Finding the biaxial strain in the (001) plane that gives Ge4TeSe2S (Pm) a target minimum direct gap

For Ge4TeSe2S (Pm), we look for the biaxial strain in the (001) plane that gives a minimum direct gap of 0.573 eV within 0.006 eV, using LDA+SOC calculations in GPAW. A relaxation with rev-vdW-DF2 precedes these calculations and fixes the structures. We restrict the calculations to the settings -2, -1, 0, +1 and +2 %, since the setup admits no others.

We start at 0 % and obtain 0.554 eV. This is too low, and one run does not show which way to go, so we make a second run at +2 %. It gives 0.585 eV. A straight line through the two latest runs points to about +1.2 %. The closest available setting, +1 %, returns 0.569 eV. This lies within the tolerance, and the search ends after three runs.